**Finding the pressure at which Ti4Si3Ge (P2/m) reaches a chosen lattice parameter c**

Using CP2K 2026.2 and LDA, we search for the pressure at which Ti4Si3Ge (P2/m) reaches a lattice parameter c of 7.477 Å within 0.004 Å. Calculations are available only at the following settings: 0, 5, 10 and 15 GPa.

We begin at 15 GPa and obtain 7.391 Å. The value so far is too low. Because pressure usually shortens the lattice parameters, the next setting should lie on the side this indicates, so we try 5 GPa. It gives 7.459 Å. Continuing in the same direction to 0 GPa gives 7.477 Å. We have reached the target of 7.477 Å within the tolerance, so we stop.